The question was at which biaxial strain in the (001) plane the density of TaGa3 (I4/mmm) reached 9.7 g/cm³, within 0.1 g/cm³. It was answered with PBE calculations in CP2K. Runs were available for -1, 0, +1 and +2 %, and only for these.

The run at 0 % came first and yielded 10.0 g/cm³. The value so far was too high. Because stretching a crystal usually lowers its density, the next run used +2 %, which gave 9.7 g/cm³. With this the target of 9.7 g/cm³ was met within the tolerance, and the search stopped.